## Screening crystals of space group P3m1 by their band gap

We have 13 crystals of space group P3m1. We want one with a band gap of 3.593 eV, give or take 0.100 eV. Each candidate is calculated separately with PBE in SIESTA 5.4.2. The crystal structures were relaxed before these calculations. This was done with another method, PBEsol.

Here are the candidates with their mean atomic mass. These values are known in advance.

```
candidate	mean atomic mass (u)
Fe3Ni2Rh	65
Ti3Ta2NbC6	56
Sc2AlGa3N6	34
AlCoCu	50
In3NiPd	102
ScAlO3	24
Al2InAs2P	58
MgZn2CdS4	49
AlB2Sb3	69
HfSi7C8	29
ZrHfN2	74
ZnS	49
ZnBeCd4Te4Se2	99
```

Earlier work on crystals of space group P3m1 gives us a hint. If the mean atomic mass is higher, the band gap is mostly smaller. We follow this hint when choosing.

First we calculate AlB2Sb3. The result is 0.000 eV. This result is too low. So we pick a crystal with a lower mean atomic mass. We choose ScAlO3, whose mean atomic mass is 24 u. It gives 3.568 eV. This crystal fits. The search is over.